We searched 14 crystals that contain selenium for one with a band gap of 0.467 eV (within 0.100 eV). Candidates were calculated one after another with PBE in VASP. Each candidate's formation energy had been calculated earlier. These values are given below.

| candidate | formation energy (eV/atom) |
|---|---|
| Hg8Te3SeS4 (P3m1) | -0.1103 |
| Zn6Hg4Te5Se4S (Pm) | -0.3726 |
| Zr2HfSe6 (P-3m1) | -0.9962 |
| MgZn3Se4 (P-43m) | -0.8339 |
| Sn5SeS4 (Immm) | -0.4046 |
| ZnBeSe2 (I-42d) | -0.7388 |
| GeSnSe4 (Cmmm) | -0.0220 |
| Cd3PbTe2Se2 (R3m) | -0.3924 |
| Sn2SeS (Pmn2_1) | -0.4371 |
| Mg6Se5S (Cm) | -1.2788 |
| ScCuSe2 (I-42d) | -0.9748 |
| ZnCd2Se3 (I-4m2) | -0.6374 |
| Cd6Se5S (Cm) | -0.6210 |
| Mg3Cd3Se4S2 (Cm) | -0.9626 |

Earlier results had shown that, for crystals that contain selenium, the formation energy and band gap mostly move in opposite directions, a higher formation energy going with a smaller band gap. This informed the choice.

The search began with ZnCd2Se3. Its band gap was 0.603 eV. The value was above the target. We moved to a higher formation energy and took Cd6Se5S (-0.6210 eV/atom), which gave 0.526 eV. So this was the crystal in question, found after two runs.